The question here is which of 13 films that contain oxygen has an ionisation energy of 6.571 eV, within 0.100 eV. The ionisation energy is calculated with PBEsol in GPAW, one candidate at a time.

Earlier calculations give the mean nearest-neighbour distance for every candidate, as shown in the following table.

```
candidate,crystal structure,film,mean nearest-neighbour distance (Å)
Sr2TiSnO6(100),I4/m,5.6 Å,2.005
GeSnO4(100),P-42_1m,9.2 Å,1.904
TaAlO4(010),C2/c,5.0 Å,1.837
SiO2(0001),P3_221,5.4 Å,1.586
La2SO2(11-20),P-3m1,6.0 Å,2.421
MgGeO3(100),Pnma,7.7 Å,1.876
YAsO4(110),I4_1/amd,10.0 Å,1.804
MgZnO2(11-20),R-3m,6.0 Å,2.002
Ti2CO2(100),I-4m2,9.8 Å,1.884
LaYO3(11-20),P3m1,7.6 Å,2.206
CsCNO(100),Pnma,11.7 Å,1.669
ZnSnO3(0001),R-3,9.4 Å,1.974
Al2O3(100),C2/m,5.7 Å,1.796
```

Earlier results for films that contain oxygen show that those with a larger mean nearest-neighbour distance mostly have a lower ionisation energy. This guides the choice of the next candidate.

The first candidate is TaAlO4(010), whose ionisation energy comes out at 6.788 eV. The value is too high, which points to a larger mean nearest-neighbour distance. The next choice, MgGeO3(100) at 1.876 Å, yields 6.527 eV. This crystal is the one the search was for. It took two runs to find it.